### Finding the strain along [100] under uniaxial stress at which Ti4Si3Ge (P2/m) reached a chosen volume per atom

The aim of this part was to find the strain along [100] under uniaxial stress at which the volume per atom of Ti4Si3Ge (P2/m) reached 14.55 Å³, within 0.02 Å³. To answer this, calculations were run with PBEsol in Quantum ESPRESSO. Because runs were possible at 0, +1.5, +3 and +4.5 % only, the search was restricted to this set of settings.

The search began at +1.5 %, with a result of 14.66 Å³. At this point the value was too high. From physics, stretching a crystal usually gives it more volume. Following this, 0 % was run next and gave 14.55 Å³. Since this lay within the tolerance, no further runs were needed, and two runs had been made in total.